Search over biaxial strain in the (10-10) plane for a target mean nearest-neighbour distance in TiVO3 (R3c)

This report covers a search for the biaxial strain in the (10-10) plane that gives TiVO3 (R3c) a mean nearest-neighbour distance of 1.940 Å within 0.001 Å, based on r2SCAN calculations in VASP. Calculations are restricted to the settings -2, -1, 0, +1 and +2 %.

At -1 %, the first calculation yields 1.946 Å. Status: the value is too high. It is known that stretching a crystal usually moves its atoms apart. Setting -2 % lies on the side this indicates, and its result is 1.940 Å. This agrees with the target within tolerance, which ends the search.